## Which pressure gives W (bcc) the wanted Fermi velocity

The aim is to find the pressure at which W (bcc) has a Fermi velocity of 8.222 ×10⁵ m/s, to within 0.010 ×10⁵ m/s. Calculations use PBE in Quantum ESPRESSO. The available runs cover 0, 4, 8 and 12 GPa and no other settings.

The first run, at 0 GPa, gives 8.018 ×10⁵ m/s. Run one was made at the edge of the available settings. Its value was too low, which leaves settings on one side only. Setting 4 GPa comes next and gives 8.123 ×10⁵ m/s. From the last two runs, a linear estimate gives 7.8 GPa. At 8 GPa, the closest available setting, the result is 8.222 ×10⁵ m/s. The result is close enough to 8.222 ×10⁵ m/s, and no further runs are needed.